At which strain along [110] under uniaxial stress does the maximum zone-centre phonon frequency without LO shift of TiO2 (I4_1/amd) reach 609.64 cm⁻¹, within 1.00 cm⁻¹? We answer this with calculations using PBE in VASP. Settings in between cannot be run. The allowed settings are -2, -1, 0, +1 and +2 %.

At 0 %, the first run gives 599.89 cm⁻¹.

We are below the target. With one run, the trend is unknown. The next run is at -1 % and gives 610.20 cm⁻¹.

The result agrees with 609.64 cm⁻¹ within the tolerance. The search ends after two runs.

By interpolation between the runs, the value 609.64 cm⁻¹ lies at about -0.95 %.